Selecting from crystals of three elements by minimum direct gap

This search goes through 10 crystals of three elements to find one whose minimum direct gap is 2.684 eV, within 0.060 eV. Candidates are run one at a time with rev-vdW-DF2 in VASP 6.6.1. The relaxation of the structures was carried out with PBEsol, before the calculations reported here.

We already have the mean atomic mass for all candidates, as listed here.

| candidate | mean atomic mass (u) |
|---|---|
| Si2SnO6 (C2) | 30 |
| Li2Nb4O11 (C2/m) | 33 |
| ZnSiO3 (R-3) | 28 |
| Cs3Sb2Cl9 (P321) | 69 |
| MgZnO2 (R-3m) | 30 |
| AlInO3 (R3c) | 38 |
| ScInO3 (P6_3/mmc) | 42 |
| NbVO5 (Cm) | 32 |
| Al2GaN3 (I4/mmm) | 28 |
| CsGeBr3 (R3m) | 89 |

Among crystals of three elements, a higher mean atomic mass has mostly gone with a smaller minimum direct gap in earlier results, and the search uses this to choose the next candidate. For the first candidate, Al2GaN3, the calculation gives 3.462 eV. Since the value is too high, we pick ScInO3, whose mean atomic mass is higher at 42 u. The calculation gives 2.415 eV. A linear estimate based on the last two results points to a mean atomic mass of about 38 u. The nearest candidate still available is AlInO3, with 38 u. It gives 2.512 eV. The target lies above this result, so the search continues with Li2Nb4O11, which has a lower mean atomic mass of 33 u. It yields 2.713 eV. This is the crystal the search was looking for.